Screening crystals that contain mercury for a given band gap

The aim is to find which of 8 crystals that contain mercury has a band gap of 0.978 eV, within 0.100 eV. The band gap is calculated with vdW-DF-cx in VASP 6.6.1, one candidate at a time. Structural relaxation was done separately, with PBEsol, before the properties were calculated.

The mean atomic mass of each candidate is already known and is listed in the table below.

| candidate | structure | mean atomic mass (u) |
|---|---|---|
| Zn5HgS6 | P3m1 | 60 |
| Zn3HgTeS3 | Cm | 78 |
| Mg3HgTeS3 | Cm | 62 |
| CdHgS2 | P3m1 | 94 |
| Cs2HgCl4 | P2_1 | 87 |
| Cs4ZnHgCl8 | Pm | 77 |
| HgTe | wurtzite | 164 |
| AgAuHg2 | Pmm2 | 177 |

For crystals that contain mercury, earlier results show a general trend: where the mean atomic mass is higher, the band gap is mostly smaller. This trend guides the choice.

1. For the first candidate, Zn3HgTeS3, the calculated band gap is 0.000 eV.
2. The value falls short of the target. The next choice is Zn5HgS6, which has a lower mean atomic mass of 60 u, and the calculation gives 0.958 eV.

That result is within the tolerance, so this is the crystal that was sought.